Search for a chosen minimum direct gap among crystals of three elements

The search looks among 10 crystals of three elements for one with a minimum direct gap of 2.266 eV, within 0.080 eV. Each candidate is calculated in turn with PBE in Quantum ESPRESSO.

The formation energy of every candidate is known from earlier calculations. It is listed in the following table.

| candidate | structure | formation energy (eV/atom) |
|---|---|---|
| Sc5InN6 | Cmmm | −1.53 |
| Al4SbAs3 | P-43m | −0.38 |
| Hf2SN2 | P6_3/mmc | −1.77 |
| NaAuF4 | I4/mcm | −1.72 |
| Si3Ge4Sn | P-43m | 0.07 |
| TiWO5 | Pmc2_1 | −2.43 |
| YAlO3 | R-3c | −3.28 |
| Lu2Al3N5 | Immm | −1.27 |
| NaAgCl2 | R-3m | −1.14 |
| AlGa2N3 | Imm2 | −0.77 |

Earlier results for crystals of three elements suggest a rule. A higher formation energy mostly comes with a smaller minimum direct gap. Candidates were chosen with this in mind.

Si3Ge4Sn is calculated first. Its minimum direct gap comes out as 0.167 eV. The result is below the target. So the next candidate has a lower formation energy: Sc5InN6, at −1.53 eV/atom. It gives 0.556 eV. This is too low. A crystal with a lower formation energy is next. This is TiWO5, with a formation energy of −2.43 eV/atom. It gives 2.332 eV. This crystal is therefore the one sought.